### Finding a crystal with a wanted mean nearest-neighbour distance among crystals that contain lithium

This search goes through 12 crystals that contain lithium to find one with a mean nearest-neighbour distance of 1.540 Å, within 0.040 Å. The mean nearest-neighbour distance is calculated with PBE in VASP, one candidate at a time. We already know the mean atomic mass of all candidates. It is listed below.

| candidate | mean atomic mass (u) |
|---|---|
| LiFeAsO4 (I-4) | 29 |
| LiInS (P4/mmm) | 51 |
| LiC6 (P6/mmm) | 11 |
| LiTaO3 (Cmcm) | 47 |
| Li4NbSbO6 (C2) | 28 |
| Li2Mg4NiPt (R-3m) | 46 |
| LiMnC2O6 (R32) | 18 |
| Li3SnC2 (Imm2) | 27 |
| NaLi2N3O6 (Imm2) | 15 |
| Li2TaSbO6 (R3) | 41 |
| LiNbSO (Pm) | 37 |
| Li5SbO (F-43m) | 25 |

Among crystals that contain lithium, those with a higher mean atomic mass have mostly shown a larger mean nearest-neighbour distance in earlier results. That rule guides the choice here.

We begin with Li4NbSbO6. Its calculated mean nearest-neighbour distance is 2.064 Å. That is too high, so next is a crystal with a lower mean atomic mass: LiC6, at 11 u. It gives 1.571 Å. This crystal matches the target, which ends the search after two runs.